The target is a lattice parameter a of 5.085 Å for Cd3Ni4Ge3 (P2/m), with a tolerance of 0.010 Å, and the setting to be varied is the pressure. The calculations are done with PET-OMat-S in UPET. Only the settings 0, 5, 10, 15 and 20 GPa are available for the runs.

The search begins at 0 GPa, where the result is 5.147 Å. So far the value is too high. Since pressure usually shortens the lattice parameters, the next setting should lie on the side that corrects this, and 5 GPa was chosen. It gave 5.085 Å. With this result the target of 5.085 Å is met within the tolerance, and the search ends.